Search over pressure for a target band gap in Sr3SbAs (Pm-3m)

Which pressure gives Sr3SbAs (Pm-3m) a band gap of 0.359 eV, within 0.006 eV? Runs with revTPSS in VASP are used to find it. Runs are available only at 0, 0.5, 1, 1.5 and 2 GPa.

The first setting is 0 GPa. It gives 0.330 eV. The starting setting was the most extreme one available. Its value fell short of the target. Settings on the far side do not exist, so the search moved the other way. With 1 GPa, the value is 0.395 eV. A straight line through the last two results meets the target near 0.45 GPa. The run at 0.5 GPa gives 0.363 eV. This is within the tolerance of the target, so the search stops.